The goal is an elastic constant C11 of 366 GPa, with a tolerance of 10 GPa, among 11 crystals of two elements. We work through them one by one with r2SCAN+D3(BJ) calculations in VASP. So before starting, here is the volume per atom of each candidate, as found in earlier calculations.

| candidate | volume per atom (Å³) |
|---|---|
| RuS2 (Pa-3) | 14.68 |
| ZrS2 (CdI2 type) | 22.70 |
| CdTe (zinc blende) | 34.69 |
| AlSb (Pa-3) | 26.59 |
| TaS2 (CdI2 type) | 19.32 |
| PtS2 (CdI2 type) | 18.50 |
| As2O3 (Fd-3m) | 16.23 |
| SI2 (rutile) | 38.03 |
| BP (zinc blende) | 11.49 |
| InN (wurtzite) | 15.50 |
| PdSe2 (CdI2 type) | 19.78 |

We can lean on what is known for crystals of two elements. There, those with a larger volume per atom have mostly shown a lower elastic constant C11, and this guides the choice. The first candidate is PtS2, which gives 216 GPa. The value is below the target, so we move to BP, with its smaller volume per atom of 11.49 Å³. It gives 369 GPa. Since the result is within the tolerance of the target value, this is the crystal we wanted.